Matching a target ionisation energy within a set of films with (10-10) faces

We want to find, among 12 films with (10-10) faces, one with an ionisation energy of 5.688 eV (within 0.050 eV). Each candidate is calculated in turn using PBE in the unnamed plane-wave code.

Here is the band gap for each candidate, taken from earlier calculations:

| candidate | crystal structure | film | band gap (eV) |
|---|---|---|---|
| AlN(10-10) | wurtzite | 5.4 Å | 2.535 |
| HgTe(10-10) | P3_221 | 5.5 Å | 0.210 |
| Al3In3Sb2AsP3(10-10) | P31m | 6.3 Å | 0.585 |
| SiO2(10-10) | P3_121 | 7.2 Å | 2.017 |
| Mg6Te2SeS3(10-10) | P31m | 12.8 Å | 2.549 |
| ZnS(10-10) | P6_3mc | 10.0 Å | 1.915 |
| Ge(10-10) | R-3 | 3.6 Å, H-capped | 2.065 |
| CdPbTe2(10-10) | R-3m | 5.2 Å | 0.649 |
| MgCdO2(10-10) | R-3m | 3.6 Å | 0.339 |
| SiGe(10-10) | R-3m | 6.9 Å, H-capped | 1.440 |
| SiC(10-10) | P6_3mc | 10.7 Å, H-capped | 2.568 |
| AlGa5N6(10-10) | P31m | 9.6 Å | 1.901 |

In films with (10-10) faces, the band gap and ionisation energy have tended to move together in earlier results: a larger band gap mostly means a higher ionisation energy. That guides the search. The first candidate, Ge(10-10), gives 5.303 eV. Too low, so the next choice is AlN(10-10), whose band gap is larger at 2.535 eV. The result is 5.655 eV. This crystal matches the target within tolerance, which ends the search.